Among 16 crystals that contain molybdenum, the aim is a shortest interatomic distance of 1.81 Å within 0.03 Å. Candidates are calculated one after another with PBEsol in the unnamed plane-wave code.

For each candidate, the table gives the known mean atomic mass.

\begin{tabular}{lrr}
\hline
candidate & structure & mean atomic mass (u) \\
\hline
MoS2 & P6\_3/mmc & 53.36 \\
Mo3S4 & R-3 & 59.44 \\
MoS2 & fluorite & 53.36 \\
MoSi2 & Fddd & 50.71 \\
MoN & rock salt & 54.98 \\
MoSe2 & 2H-MoS2 type & 84.63 \\
MoN & P-6m2 & 54.98 \\
Mo3Os & Pm-3n & 119.52 \\
Ti3MoB4 & Pm & 35.35 \\
MoN & P6\_3mc & 54.98 \\
MoTe2 & 2H-MoS2 type & 117.05 \\
InMo3Se3 & P6\_3/m & 91.37 \\
Ba2FeMoO6 & Fm-3m & 52.24 \\
MoS2 & 3R-MoS2 type & 53.36 \\
Sr2NiMoO6 & Fm-3m & 42.59 \\
GaMo4S8 & F-43m & 54.62 \\
\hline
\end{tabular}

In earlier results for crystals that contain molybdenum, those with a higher mean atomic mass were mostly the ones with a larger shortest interatomic distance. This is used to pick the next candidate.

The search begins with MoSe2, which gives 2.50 Å. For Ti3MoB4, chosen for its lower mean atomic mass of 35.35 u after a result that was too high, the calculation gives 1.81 Å. This is the crystal that was looked for, and the search ends here.